Crystals of space group P4/mmm that contain nitrogen: screening by elastic constant C44

Among 9 crystals of space group P4/mmm that contain nitrogen, one with an elastic constant C44 of 87 GPa within 4 GPa is sought. PET-OMat-S calculations in UPET treat one candidate at a time.

For each candidate, the formation energy is known from earlier calculations:

| candidate | formation energy (eV/atom) |
|---|---|
| TiCrN2 | -1.10 |
| YSc7N8 | -1.92 |
| NbMoN2 | -0.51 |
| GaCo2NiN | -0.16 |
| HfCrN2 | -1.12 |
| Sc3GaN4 | -1.45 |
| VWN2 | -0.45 |
| ZrCrN2 | -1.06 |
| Mn6PtOsN2 | -0.28 |

In earlier results for crystals of space group P4/mmm that contain nitrogen, those whose formation energy is higher mostly have a lower elastic constant C44. The selection follows this rule, restricted to crystals of space group P4/mmm that contain nitrogen. Starting with VWN2, the calculated elastic constant C44 is 21 GPa. The result falls short of the target. Next is Sc3GaN4, whose formation energy is lower at -1.45 eV/atom, and it gives 146 GPa. Linear estimate: a formation energy of about -0.98 eV/atom. The nearest remaining candidate, ZrCrN2 (-1.06 eV/atom), gives 101 GPa. Too high: the search moves to a higher formation energy, choosing NbMoN2 (-0.51 eV/atom). The result is 41 GPa. No untried candidate has a formation energy between -1.06 eV/atom and -0.51 eV/atom, the interval indicated by the search rule and the results obtained. The search stopped after four runs. Closest value: 101 GPa, for ZrCrN2.